16 crystals of four elements. Looking for a formation energy of -1.92 eV/atom (within 0.07 eV/atom). One calculation per candidate, PBE+D3(BJ) in GPAW 26.7.0.

Each candidate already has a calculated mean nearest-neighbour distance. The values are below.

| candidate | mean nearest-neighbour distance (Å) |
|---|---|
| SbAs3Te3Se3 (Pm) | 2.719 |
| ReMoSn2S8 (P3m1) | 2.495 |
| Hf3PtSe5S3 (P3m1) | 2.567 |
| TaV2AsS6 (Cm) | 2.273 |
| NbWMo2S8 (P3m1) | 2.417 |
| ZrGePb2O6 (I4mm) | 2.078 |
| BiAsN2F2 (C2/c) | 1.834 |
| ZnHgBiI (P3m1) | 2.782 |
| TiMoN2F4 (Amm2) | 1.789 |
| Li4Ga4Se5S3 (P3m1) | 2.440 |
| HfPtTe2Se2 (Pm) | 2.624 |
| ReWMo2S8 (Pm) | 2.392 |
| TaWTe2S2 (P-6m2) | 2.599 |
| GaIn3Se3S (Cm) | 2.545 |
| YBi2SbS6 (Cm) | 2.673 |
| W2MoSe2S4 (Cm) | 2.429 |

Among crystals of four elements, earlier results link a larger mean nearest-neighbour distance to a higher formation energy in most cases. The choice follows this. First calculation, GaIn3Se3S: -0.53 eV/atom. Over target, so smaller mean nearest-neighbour distance next. Candidate BiAsN2F2, mean nearest-neighbour distance 1.834 Å. Result: -0.57 eV/atom. The value is too high. With a smaller mean nearest-neighbour distance of 1.789 Å, TiMoN2F4 is next and gives -1.91 eV/atom. That matches the target of -1.92 eV/atom. This is the crystal we looked for.